At which share of B replaced by Al does the volume per atom of B2AsP (P-4m2) equal 12.30 Å³, within 0.50 Å³? The question is answered by PBEsol calculations in Quantum ESPRESSO. No settings other than 0, 25, 75 and 100 % are accessible to calculation.

A first calculation at 100 % gives a value of 21.62 Å³. At the limit of the range the value obtained was higher than required. The search therefore moves inward to 75 %, for which the calculation gives 19.04 Å³. Drawing a straight line through the two latest results gives about 10 % for the target. The run is made at 0 %, the nearest available setting, and yields 12.56 Å³. This satisfies the tolerance. In total the search comprised three runs.